To find at which share of Ge replaced by Si the mean nearest-neighbour distance of Ge3N4 (Fd-3m) comes to 1.839 Å, within 0.005 Å, we ran calculations with SevenNet-0 in SevenNet. Calculations can be run only at the following settings: 0, 16.7, 50, 83.3 and 100 %.

A first run at 0 % gives 1.946 Å.

The starting setting sat at the edge of what is available, and the value it produced is too high. That leaves only settings on one side. Running 50 % next gives 1.853 Å.

Going the same way, further than before, the run at 83.3 % gives 1.830 Å.

No available setting meets the tolerance. The target of 1.839 Å lies between the results for the neighbouring settings 50 % and 83.3 %, but neither result is close enough. The nearer one is 83.3 %, at 1.830 Å. A straight line between the two results reaches 1.839 Å at about 70 %.